### ZrMoS4 (Cmmm): lattice parameter a against pressure

Goal: the pressure where ZrMoS4 (Cmmm)'s lattice parameter a comes to 8.464 Å, within 0.003 Å. Calculations are done with PET-OMAD-S in UPET. The choice of setting is limited to 0, 1, 2 and 3 GPa.

At 2 GPa, the first run gives 8.443 Å.

The result is too low. Recall that pressure usually shortens the lattice parameters. We therefore try 1 GPa and get 8.463 Å. This is within the tolerance of the target value. We stop here after two runs.